## Screening crystals of space group Cm by formation energy

We set out to find which of 8 crystals of space group Cm has a formation energy of -2.1074 eV/atom, within 0.0900 eV/atom, calculating the formation energy with SevenNet-0+D3(BJ) in SevenNet for one candidate at a time.

For each of the candidates, the mean nearest-neighbour distance is available from previous calculations, as shown below.

| candidate | mean nearest-neighbour distance (Å) |
|---|---|
| Bi3SbTe6 | 3.067 |
| Bi2Te2Se | 3.018 |
| In2Cd3GeO8 | 2.053 |
| AlGaSe3 | 2.443 |
| ZnBe5O6 | 1.660 |
| Sc2TiSiO7 | 1.783 |
| Al2GaB3N6 | 1.661 |
| In3Se2S | 2.594 |

Within crystals of space group Cm, earlier results show the mean nearest-neighbour distance and the formation energy rising together for the most part, with a larger mean nearest-neighbour distance mostly meaning a higher formation energy, and this informed the order of the search.

A first calculation, for Bi2Te2Se, yielded a formation energy of -0.2965 eV/atom.

This is too high, so we turned next to a crystal with a smaller mean nearest-neighbour distance, namely Sc2TiSiO7, whose mean nearest-neighbour distance is 1.783 Å. It gave -3.3078 eV/atom.

From a linear estimate based on the last two results we expected the target near a mean nearest-neighbour distance of 2.275 Å, so we took AlGaSe3, the closest remaining candidate at 2.443 Å, and obtained -0.6480 eV/atom.

A straight line through the last two results puts the target at a mean nearest-neighbour distance of about 2.081 Å. Of the remaining candidates, In2Cd3GeO8 comes nearest with 2.053 Å, and it gave -1.4135 eV/atom.

No crystal matching the target of -2.1074 eV/atom was found. According to the rule that steered the search and the values computed so far, the wanted crystal would have a mean nearest-neighbour distance somewhere between 1.783 Å and 2.053 Å, and the untried candidates all lie outside this window. The result closest to it was In2Cd3GeO8's, at -1.4135 eV/atom, after four runs in all.